Which pressure sets the lattice parameter a of MgPbS2 (P3m1) to a given value

Question: at what pressure does the lattice parameter a of MgPbS2 (P3m1) reach 3.99 Å, within 0.01 Å? I answered this with PET-MAD-S 1.6 calculations in UPET. The setting can only take the values 0, 2, 4 and 8 GPa.

Starting at 2 GPa gives 4.03 Å. The last value is too high, and pressure usually shortens the lattice parameters. The next setting is therefore 4 GPa, with a result of 3.97 Å. The search ends without a setting inside the tolerance. 3.99 Å lies between the results of the neighbouring settings 2 GPa and 4 GPa. Of the two, 4 GPa is closer, with 3.97 Å. Drawing a straight line between both results gives about 3.3 GPa at the target.